Finding the share of In replaced by Ga that gives In4TeSeS2 (P3m1) its target lattice parameter a

The question for In4TeSeS2 (P3m1) is at which share of In replaced by Ga its lattice parameter a reaches 4.03 Å, within 0.01 Å. We are answering it with PBE+D3(BJ) calculations in VASP 6.6.1. For now, the set of settings we can run is limited to 0, 37.5, 62.5, 75 and 100 %.

The first run, at 62.5 %, gives 3.86 Å. That is too low, and one run doesn't tell us which way to go, so we tried 75 % next. It gives 3.84 Å. The last step took us further from the target, so we tried 37.5 % on the opposite side. The result is 3.93 Å. Since the last step was in the right direction but too short, we pushed on to 0 %, which gives 4.03 Å. With 4.03 Å at 0 %, the target of 4.03 Å is met, and we stop there after four runs.

The table below lists every run described above, in the order in which it was done.

| share replaced (%) | a (Å) |
|---|---|
| 62.5 | 3.86 |
| 75 | 3.84 |
| 37.5 | 3.93 |
| 0 | 4.03 |